To find the share of Al replaced by Ga at which Al4TeSeS2 (Pm) has a density of 4.59 g/cm³ (within 0.07 g/cm³), calculations were run with LDA using CP2K 2026.2. Calculations exist at 0, 25, 62.5, 75 and 100 %. Settings in between were not run.

The first run, at 0 %, gives 3.14 g/cm³. The search started at one end of the available settings. That first value is too low, so the remaining candidates all lie on one side, and 25 % comes next. Its result is 3.51 g/cm³. A linear estimate from the last two runs gives about 98 %. The next run is therefore at 100 %, the nearest available setting, and the result is 4.63 g/cm³. The result is within the tolerance, so the search stops here.

Below, the runs described in this section are gathered in one table, kept in the order in which they were made.

```
share replaced (%)  density (g/cm³)
0                              3.14
25                             3.51
100                            4.63
```